Search over share of Cu replaced by Li for Cu2AuSn (Amm2), target lattice parameter a 4.3603 Å within 0.0060 Å, using PBEsol in VASP. The settings are limited to 0, 6.25, 12.5 and 25 %.

Run 1, at 6.25 %, gives 4.3459 Å. Too low, and the direction is not yet known, so a second run at 0 %: 4.2951 Å. Wrong direction. Next 12.5 %, on the other side: 4.3641 Å. This is within tolerance, and the search ends after three runs.